This section determines, by PET-OMat-S calculations in UPET, the strain along [11-20] under uniaxial stress for which the volume per atom of CaTi4S8 (R-3m) is 21.422 Å³, within 0.020 Å³. Results may be obtained at -2, -1, 0, +1 and +2 %, but not at intermediate or other settings.

At 0 %, the first run yields 21.301 Å³. At this stage the result was too low. It is known that stretching a crystal usually gives it more volume. Accordingly, the search moved to +2 %, where the calculated value was 21.530 Å³. Drawing a straight line through the two latest results gives about +1.1 % for the target. The run is made at +1 %, the nearest available setting, and yields 21.419 Å³. This satisfies the tolerance. In total the search comprised three runs.

In order of execution, the runs were as follows.

| strain (%) | volume per atom (Å³) |
|---|---|
| 0 | 21.301 |
| 2 | 21.530 |
| 1 | 21.419 |